We have 8 films with (11-20) faces that contain phosphorus and want one with an ionisation energy of 4.970 eV, within 0.020 eV. The ionisation energy is calculated for one candidate at a time, with PBEsol using VASP 6.6.1. Before these calculations, the structures had been relaxed with another method, PBE.

Each candidate's band gap has been calculated before, and the values are summarised below.

```
candidate,crystal structure,film,band gap (eV)
B2PN(11-20),P3m1,8.7 Å,0.78
GaInP2(11-20),P3m1,8.1 Å,1.63
Al2AsP(11-20),P3m1,9.9 Å,1.62
ZnSnAsP(11-20),R3m,4.1 Å,1.11
AlIn4P5(11-20),R3m,6.2 Å,0.69
BP(11-20),R-3m,6.4 Å,0.38
ZnSiAsP(11-20),R3m,3.9 Å,0.48
In5AsP4(11-20),R3m,8.5 Å,1.08
```

For films with (11-20) faces that contain phosphorus, a larger band gap has mostly gone together with a higher ionisation energy in earlier results. We use this to decide which candidate to try. The first candidate is GaInP2(11-20), with an ionisation energy of 5.447 eV. Too high. B2PN(11-20), with a smaller band gap of 0.78 eV, comes next. It yields 4.747 eV. Joining the last two results with a straight line points to a band gap near 1.05 eV. The closest remaining candidate is In5AsP4(11-20), at 1.08 eV, which yields 5.180 eV. After three runs, it is worth taking stock. The rule behind the search, together with the values computed so far, places the wanted band gap between 0.78 eV and 1.08 eV. None of the candidates left to try has a value in that interval, so the search stops at this point. Of the crystals computed, In5AsP4(11-20) came closest, at 5.180 eV.